I looked for the share of S replaced by Se that brings the lattice parameter a of MgCdS2 (P3m1) to 7.35 Å, within 0.02 Å, using PBEsol in the unnamed code and trying one setting after another. Bear in mind that the calculations can be set up at 0, 25, 50, 75 and 100 % and at no other settings.

I started at 75 % and got 7.30 Å. It was too low, and without a second point I had no idea which way to go, so I ran 50 % as well, giving 7.22 Å. The last two runs, joined by a straight line, point to about 91 %. I ran the nearest setting available, 100 %, which came out at 7.38 Å. The search ended without a match. The target of 7.35 Å lies between the results for the neighbouring settings 75 % and 100 %, but neither comes within the tolerance. 100 % is the closer one, giving 7.38 Å. Interpolating linearly between the two, the target would be reached at about 91 %.

Below is the full list of those runs, kept in the order in which they were made.

| share replaced (%) | a (Å) |
|---|---|
| 75 | 7.30 |
| 50 | 7.22 |
| 100 | 7.38 |